Take 15 tantalum-doped crystals. We look for a change in volume per atom of 4.4 %, with a tolerance of 0.1 %. We calculate one crystal after another with PBEsol in VASP 6.6.1. We start from what earlier calculations give us. That is the distance to the site's neighbours of every candidate, listed below.

| candidate | crystal structure | defect | mean distance to neighbours (Å) |
|---|---|---|---|
| ZrRuAs | P-62m | Ta-doped, cell of 27 atoms | 3.01 |
| Zr3HfS8 | Pm | Ta-doped, cell of 24 atoms | 2.52 |
| NbCu | NiAs type | Ta-doped, cell of 32 atoms | 2.57 |
| Nb3Al | Pm-3n | Ta-doped, cell of 32 atoms | 2.98 |
| VO2 | P4_2/mnm | Ta-doped, +1.6% biaxial strain in the (001) plane, cell of 24 atoms | 1.98 |
| HfTiSi4 | F222 | Ta-doped, cell of 36 atoms | 2.70 |
| Zr3Hf2Al | R32 | Ta-doped, cell of 24 atoms | 3.08 |
| WMoO6 | P4/n | Ta-doped, cell of 32 atoms | 1.93 |
| Nb2PC | P6_3/mmc | Ta-doped, cell of 32 atoms | 2.20 |
| ZrZn2 | cubic Laves | Ta-doped, cell of 24 atoms | 3.01 |
| Nb2O5 | C2/m | Ta-doped, cell of 28 atoms | 2.00 |
| ZrHfTi2O8 | P2 | Ta-doped, cell of 24 atoms | 1.95 |
| Na2TiCuS4 | P-6m2 | Ta-doped, cell of 32 atoms | 2.33 |
| W3MoSi8 | Cmmm | Ta-doped, cell of 36 atoms | 2.62 |
| ZnS | P6_3mc | Ta-doped, cell of 36 atoms | 2.37 |

Among tantalum-doped crystals, earlier results link the two properties. A larger distance to the site's neighbours mostly comes with a smaller change in volume per atom. That guides the next choice.

The search begins with Ta-doped W3MoSi8. Its change in volume per atom is 0.6 %.

Too low. We move to Ta-doped WMoO6, whose distance to the site's neighbours is smaller at 1.93 Å. That gives 4.4 %.

This is close enough to 4.4 %. So this crystal is the one we wanted.